Looking for the right band gap among crystals of space group Cmcm that contain fluorine

Here the goal is a band gap of 7.060 eV, to within 0.200 eV, and the candidates are 10 crystals of space group Cmcm that contain fluorine. Using PBEsol in VASP, we calculate them one at a time. What we already know is the mean atomic mass of each crystal:

```json
[
  {"candidate": "LiCu2F5", "mean atomic mass (u)": 29},
  {"candidate": "NaIO2F2", "mean atomic mass (u)": 37},
  {"candidate": "MgCdHF3", "mean atomic mass (u)": 32},
  {"candidate": "ScCN2F", "mean atomic mass (u)": 21},
  {"candidate": "AgBF4", "mean atomic mass (u)": 32},
  {"candidate": "MgZnHF3", "mean atomic mass (u)": 25},
  {"candidate": "LiMgF3", "mean atomic mass (u)": 18},
  {"candidate": "NaBF4", "mean atomic mass (u)": 18},
  {"candidate": "Sn2IF3", "mean atomic mass (u)": 70},
  {"candidate": "NaMgF3", "mean atomic mass (u)": 21}
]
```

Among crystals of space group Cmcm that contain fluorine, a higher mean atomic mass has mostly gone together with a smaller band gap in earlier results. That helps decide which candidate to try.

The first candidate is LiCu2F5, with a band gap of 0.000 eV. That falls short of the target, which points to a lower mean atomic mass. The choice is LiMgF3, with a mean atomic mass of 18 u, and it comes out at 7.195 eV. This is the crystal we were looking for.